# Searching crystals of space group C2/m for a target mean nearest-neighbour distance

We searched 15 crystals of space group C2/m for a mean nearest-neighbour distance of 2.0351 Å (tolerance 0.0400 Å), calculating one candidate after another with LDA in VASP. The candidates with their known mean atomic mass:

| candidate | mean atomic mass (u) |
|---|---|
| Ni5Pd2 | 72.33 |
| NaCrO2 | 26.75 |
| TiIr3O8 | 62.71 |
| Li3AlMo2O6 | 27.97 |
| MgSiO3 | 20.08 |
| Hf4ZnPt | 162.40 |
| Na6ZnSb2 | 49.65 |
| Sc2O3 | 27.58 |
| Y6AlGaN8 | 46.39 |
| LaMg2TaO6 | 46.45 |
| La2AlGaS6 | 56.69 |
| Nb2W2Mo | 129.89 |
| RbYAl8 | 39.02 |
| CoGeTe2 | 96.69 |
| Ge5Sn2Te7 | 106.70 |

Going by earlier results for crystals of space group C2/m, candidates with a higher mean atomic mass should mostly have a larger mean nearest-neighbour distance, so the choice is made on that basis.

1. We began with CoGeTe2, which gives 2.6485 Å.
2. The value is too high, so the next candidate, RbYAl8, has a lower mean atomic mass (39.02 u). It yields 2.7165 Å.
3. With RbYAl8 the result drifted away from the target, against expectation from the mean atomic mass. So the mean atomic mass is not all that counts, and we went on. A candidate with a lower mean atomic mass should bring the value down. The next one is MgSiO3, whose mean atomic mass is 20.08 u, and it gives 1.6943 Å.
4. The last two results, taken on a straight line, point to a mean atomic mass near 26.39 u. Next is NaCrO2, closest at 26.75 u. It gives 2.0534 Å.

That identifies the crystal sought, and no further candidates are needed.